Our target is a formation energy of -2.377 eV/atom, with a tolerance of 0.070 eV/atom. The candidates are 13 crystals that contain zirconium. We compute their formation energies one by one with r2SCAN in VASP 6.6.1. The table lists the mean nearest-neighbour distance of each candidate. These values come from earlier calculations.

| candidate | structure | mean nearest-neighbour distance (Å) |
|---|---|---|
| ZrHf2Ti2N5 | Imm2 | 2.1986 |
| Zr4TeSeN4 | C2/m | 2.3220 |
| ZrHfTi2N4 | P2/m | 2.1549 |
| ZrSiS4 | I4_1/amd | 2.2058 |
| Zr2TiWSi4 | Pmm2 | 2.5811 |
| Zr5Ge3PbC3 | P3m1 | 2.3618 |
| ZrTi4N5 | Immm | 2.1254 |
| Li2ZrTeO6 | R3 | 1.9474 |
| ZrTiSiGe | Pm | 2.5829 |
| ZrTe | NiAs type | 2.9315 |
| ZrAlInC | P-6m2 | 2.4103 |
| ZrAl | Cmcm | 2.7638 |
| ZrTiGe2O6 | Fm-3m | 2.1183 |

Earlier results give us a guide for crystals that contain zirconium. The mean nearest-neighbour distance and the formation energy mostly rise together in them. So a larger mean nearest-neighbour distance points to a higher formation energy.

1. First we take ZrAlInC. Its formation energy is -0.350 eV/atom.
2. The last result lies above the target. We pick ZrTiGe2O6, since its mean nearest-neighbour distance of 2.1183 Å is smaller. Its result is -2.172 eV/atom.
3. The result exceeds the target. The next candidate should have a smaller mean nearest-neighbour distance. We take Li2ZrTeO6, whose mean nearest-neighbour distance is 1.9474 Å, and obtain -2.374 eV/atom.

The tolerance is met. We have found the crystal after three runs.